I sought the strain along [010] under uniaxial stress at which the band gap of TiSiGeO6 (P2) reaches 6.06 eV within 0.01 eV, using HSE06 calculations in VASP 6.6.1. I took the crystal structures from earlier relaxations performed with r2SCAN. Calculations can be carried out only at the following settings: -3, -2, -1 and 0 %.

I began at 0 % and obtained 6.00 eV.

My first run, at an end of the range of settings, fell short of the target. With every remaining setting on one side of it, I continued with −2 % and obtained 6.06 eV.

This lies within the tolerance around the target of 6.06 eV, so I ended the search after two runs.